**Search over biaxial strain in the (0001) plane for the target volume per atom of Mo2Te3Se (P3m1)**

For Mo2Te3Se (P3m1), we vary the biaxial strain in the (0001) plane and calculate the volume per atom with rev-vdW-DF2 in VASP 6.6.1 until it meets 24.51 Å³, within 0.07 Å³. Our setup supports runs at -1.2, 0, +1.2 and +2.4 % only.

We start at +2.4 % and obtain 24.92 Å³.

Because stretching a crystal usually gives it more volume, a result that is too high points to +1.2 % as the next setting. That run gives 24.48 Å³.

With the result inside the tolerance around the target of 24.51 Å³, the search finishes after two runs.

To reach exactly 24.51 Å³, interpolation between the runs suggests a setting of about +1.28 %.